# Crystals of the Cu3Au type: finding a crystal by its minimum optical phonon frequency

Here the target is a minimum optical phonon frequency of 141 cm⁻¹, within 5 cm⁻¹. There are 13 crystals of the Cu3Au type to choose from. We work through them one at a time with PBEsol in SIESTA. Below is the bulk modulus for each candidate. These values come from earlier calculations.

| candidate | bulk modulus (GPa) |
|---|---|
| LaIn3 | 57.48 |
| GaRu3 | 266.54 |
| La3Sn | 50.62 |
| NaTl3 | 30.04 |
| TiZn3 | 131.66 |
| InCu3 | 131.03 |
| NaZn3 | 58.08 |
| TiNi3 | 224.14 |
| YGa3 | 73.49 |
| Cu3Pt | 198.95 |
| NaSn3 | 41.53 |
| NiPd3 | 218.43 |
| La3Pb | 47.51 |

For crystals of the Cu3Au type, earlier results link bulk modulus and minimum optical phonon frequency. Where the bulk modulus is higher, the minimum optical phonon frequency is mostly higher too. That steers the search.

We begin with NiPd3. It gives 156 cm⁻¹. That is too high. So we pick a crystal with a lower bulk modulus: Cu3Pt, whose bulk modulus is 198.95 GPa. It gives 144 cm⁻¹. That is the crystal we wanted. It took two runs.